Which of the crystals of space group Pm has the wanted formation energy

The task here is to find, among 12 crystals of space group Pm, a crystal whose formation energy is -0.360 eV/atom within 0.030 eV/atom. Each candidate is calculated in turn with PBE+D3(BJ) in VASP 6.6.1. As a starting point, earlier calculations supply the volume per atom of each candidate, summarised below.

| candidate | volume per atom (Å³) |
|---|---|
| TiVSe3S | 19.0 |
| Ga2In6Te3Se5 | 30.3 |
| Ta2W2Se3S5 | 19.0 |
| GaGeSnSb3Te8 | 28.9 |
| BiSb6AsSe12 | 26.0 |
| TaAlSe2S2 | 20.6 |
| LiInBi7SbTe14 | 32.0 |
| NbMo3Se4S4 | 18.8 |
| Bi4SbAs3Te6Se6 | 28.1 |
| Sn4SeS7 | 22.9 |
| TiWMo2S8 | 17.7 |
| ZrSnP2I2 | 27.5 |

Among crystals of space group Pm, a larger volume per atom mostly goes with a higher formation energy, as earlier results show. This tells us which candidates to try first.

We begin with ZrSnP2I2, whose formation energy comes out at -0.493 eV/atom. To raise the value, the next candidate is Ga2In6Te3Se5, with a larger volume per atom, namely 30.3 Å³. Its result is -0.380 eV/atom. This crystal therefore meets the target of -0.360 eV/atom within the tolerance, and the search ends after two runs.